## Screening crystals with the rock-salt structure by lattice parameter a

There are 14 crystals with the rock-salt structure to choose from, and the goal is a lattice parameter a of 5.07 Å within 0.08 Å. Candidates are calculated in turn with r2SCAN in VASP. Every candidate has a known mean atomic mass, shown in the following table.

<table>
<tr><th>candidate</th><th>mean atomic mass (u)</th></tr>
<tr><td>BaCu</td><td>100.4</td></tr>
<tr><td>LaSb</td><td>130.3</td></tr>
<tr><td>AlCo</td><td>43.0</td></tr>
<tr><td>GaP</td><td>50.3</td></tr>
<tr><td>NdTe</td><td>135.9</td></tr>
<tr><td>AlRu</td><td>64.0</td></tr>
<tr><td>BaS</td><td>84.7</td></tr>
<tr><td>GaAs</td><td>72.3</td></tr>
<tr><td>LiF</td><td>13.0</td></tr>
<tr><td>LiOs</td><td>98.6</td></tr>
<tr><td>GaTl</td><td>137.1</td></tr>
<tr><td>AlCu</td><td>45.3</td></tr>
<tr><td>SrCl</td><td>61.5</td></tr>
<tr><td>SnTe</td><td>123.2</td></tr>
</table>

Earlier results for crystals with the rock-salt structure show that those with a higher mean atomic mass mostly have a larger lattice parameter a. That guides the choice of the next candidate. Starting with BaCu, the calculated lattice parameter a is 6.62 Å. The last result lies above the target. Going to a lower mean atomic mass, the choice is AlCo with 43.0 u, giving 4.73 Å. Drawing a straight line through the last two results gives a mean atomic mass of roughly 53.3 u. The closest remaining match is GaP at 50.3 u, with a result of 5.12 Å. With this result inside the tolerance, the search is complete after three runs.